Searching crystals that contain hydrogen for a target effective hole mass

The question is which of 9 crystals that contain hydrogen has an effective hole mass of 2.398 mₑ, within 0.070 mₑ. We calculate the effective hole mass for one candidate at a time, with PBEsol in VASP 6.6.1. Previous calculations provide the minimum direct gap of all candidates, and we summarise them in the table that follows.

| candidate | minimum direct gap (eV) |
|---|---|
| RbKH2 (P4/mmm) | 3.234 |
| SrGaSnH (P3m1) | 0.593 |
| CaH2 (Pnma) | 3.566 |
| NaMgHI2 (P2/m) | 3.064 |
| Na2TeH2O (Pm) | 1.479 |
| RbCdH2I3O (Cc) | 2.595 |
| Lu2H2C (I-4m2) | 1.391 |
| MgZnHF3 (Cmcm) | 5.161 |
| NaH2N (Fddd) | 1.877 |

Previous results for crystals that contain hydrogen suggest a rule we can use here: a larger minimum direct gap mostly comes with a larger effective hole mass. We pick candidates accordingly. The first candidate is NaH2N. Its effective hole mass comes out as 2.184 mₑ. The value falls short of the target. A candidate with a larger minimum direct gap is RbCdH2I3O (2.595 eV), and its result is 0.811 mₑ. The result for RbCdH2I3O moved away from the target, against the rule of thumb. So the minimum direct gap is not all that counts. We continue the search. We are below the target and go to a larger minimum direct gap: the calculation for CaH2, with a minimum direct gap of 3.566 eV, yields 1.698 mₑ. That is too low, so a crystal with a larger minimum direct gap is next: MgZnHF3, with a minimum direct gap of 5.161 eV. It gives 2.401 mₑ. Hence this crystal is the one we set out to find, and the search ends.